Search among crystals that contain rhodium for a specified maximum zone-centre phonon frequency without LO shift

The aim is to identify which of 9 crystals that contain rhodium has a maximum zone-centre phonon frequency without LO shift of 240 cm⁻¹, within 4 cm⁻¹. The maximum zone-centre phonon frequency without LO shift is calculated for one candidate at a time with MACE-MPA-0 in MACE. The mean atomic mass is known for all candidates, as shown in the table.

\begin{tabular}{lr}
\hline
candidate & mean atomic mass (u) \\
\hline
LaSmPt2Rh2 (Imm2) & 147.54 \\
CuRh2Te4 (spinel) & 111.40 \\
LiAg3Rh2O6 (C2/m) & 52.70 \\
Ni2Pd2Rh3 (R3m) & 91.28 \\
Rh2S3 (R-3c) & 60.40 \\
Rh3Mo2 (P-3m1) & 100.13 \\
PdRh (P4/mmm) & 104.66 \\
TiAgRhRu (F-43m) & 89.93 \\
Al2Cu3Rh3 (R-3m) & 69.17 \\
\hline
\end{tabular}

The choice of candidates is guided by earlier results for crystals that contain rhodium, in which a higher mean atomic mass mostly goes with a lower maximum zone-centre phonon frequency without LO shift. The search begins with LaSmPt2Rh2, giving 213 cm⁻¹. As the last result is too low, PdRh, with a lower mean atomic mass (104.66 u), was calculated next and gave 189 cm⁻¹. The result for PdRh moved away from the target, contrary to the rule of thumb, so the mean atomic mass is evidently not the only factor. The search continues. To bring the value up, the next pick had a lower mean atomic mass. It was Ni2Pd2Rh3, whose mean atomic mass was 91.28 u, and the result was 240 cm⁻¹. This is within the tolerance of the target, so this crystal is the one sought, and the search was ended after three runs.